## A search among crystals of space group P4/mmm that contain nitrogen for a given formation energy

Which of 9 crystals of space group P4/mmm that contain nitrogen has a formation energy of -1.3571 eV/atom, within 0.0400 eV/atom? To find out, we calculate the formation energy of one candidate after another with WC in SIESTA. Earlier calculations provide the mean nearest-neighbour distance for every candidate, as summarised below.

```
candidate  mean nearest-neighbour distance (Å)
Cd3BN3                                    1.90
Mg3BN3                                    1.78
TiNbCN                                    2.17
YScN2                                     2.34
ScInN2                                    2.29
TiTaCN                                    2.17
Zr3HfN4                                   2.26
Zr3TiN4                                   2.19
TiVCN                                     2.08
```

Earlier results for crystals of space group P4/mmm that contain nitrogen show that those with a larger mean nearest-neighbour distance mostly have a lower formation energy. This guides the choice of the next candidate.

For TiTaCN, the first crystal calculated, the result is -1.4039 eV/atom. This is too low, so a crystal with a smaller mean nearest-neighbour distance is next: Cd3BN3, whose mean nearest-neighbour distance is 1.90 Å. It gives 0.0139 eV/atom. This is too high, so a crystal with a larger mean nearest-neighbour distance is next: TiVCN, whose mean nearest-neighbour distance is 2.08 Å. It gives -1.3251 eV/atom. It matches the target of -1.3571 eV/atom within the tolerance, and the search stops after three runs.